### Which of the films with (11-20) faces that contain palladium has the surface energy I want?

The task: find among 12 films with (11-20) faces that contain palladium one whose surface energy is 1.837 J/m², within 0.040 J/m². I worked through the candidates one at a time with EAM in LAMMPS.

For each candidate, the mean nearest-neighbour distance is known from earlier calculations. Here are the values.

| candidate | crystal structure | film | mean nearest-neighbour distance (Å) |
|---|---|---|---|
| NiPd(11-20) | R-3m | 9.3 Å | 2.557 |
| Ag2Pd7(11-20) | P-31m | 9.6 Å | 2.683 |
| CoPd(11-20) | R-3m | 8.0 Å | 2.550 |
| Ni2Pd(11-20) | P-3m1 | 6.5 Å | 2.490 |
| FePd(11-20) | R-3m | 9.5 Å | 2.587 |
| Ag3Pd(11-20) | P-6m2 | 4.2 Å | 2.732 |
| PdPt(11-20) | R-3m | 9.8 Å | 2.654 |
| CoNiPd(11-20) | P3m1 | 6.6 Å | 2.490 |
| Co2NiPd(11-20) | R-3m | 5.1 Å | 2.467 |
| AgAu2Pd(11-20) | P-6m2 | 7.2 Å | 2.720 |
| AuPd(11-20) | R-3m | 5.6 Å | 2.682 |
| Ni4PdPt2(11-20) | R3m | 4.0 Å | 2.505 |

To pick the next candidate, I leaned on a pattern seen in earlier results for films with (11-20) faces that contain palladium: where the mean nearest-neighbour distance is larger, the surface energy is mostly lower.

I started with Co2NiPd(11-20), which gives 1.945 J/m².

Since the value is too high, I chose Ni4PdPt2(11-20), with a mean nearest-neighbour distance of 2.505 Å, which is larger. The result is 2.188 J/m².

The result for Ni4PdPt2(11-20) moved away from the target, against the rule of thumb, so the mean nearest-neighbour distance is not all that counts. I carried on with the search. Since the value is too high, I chose FePd(11-20), with a mean nearest-neighbour distance of 2.587 Å, which is larger. The result is 1.814 J/m².

With this, the search is over: this crystal is the one I was after.